### Searching crystals of space group I-4m2 for a target band gap

The question is which of 12 crystals of space group I-4m2 has a band gap of 2.335 eV, within 0.100 eV. We calculate the band gap one candidate at a time with PBE in Quantum ESPRESSO. Structural relaxation was done separately and earlier, with PBEsol.

The mean atomic mass of each candidate is already known and is listed below.

```
candidate   mean atomic mass (u)
LuNbSi2O8                     38
HfTiO4                        48
In3Sb2As                     110
Mg2TaBiN4                     62
YSc2InN4                      44
La3Ti2N3O4                    52
Zr2HfNbN4                     64
CaAuPdSi2                     80
Mo3Ge5Sn2                     89
AlGa2N3                       35
Mg3Cd2O5                      38
ZrHf2SiO8                     50
```

For crystals of space group I-4m2, earlier results point to a trend: as the mean atomic mass goes up, the band gap mostly goes down. So a higher mean atomic mass suggests a smaller band gap, and we pick accordingly.

First up is LuNbSi2O8, with a band gap of 2.885 eV. The result is above target, so a higher mean atomic mass is called for. HfTiO4 has 48 u and comes out at 2.306 eV. This is the crystal we were looking for, so the search stops after two runs.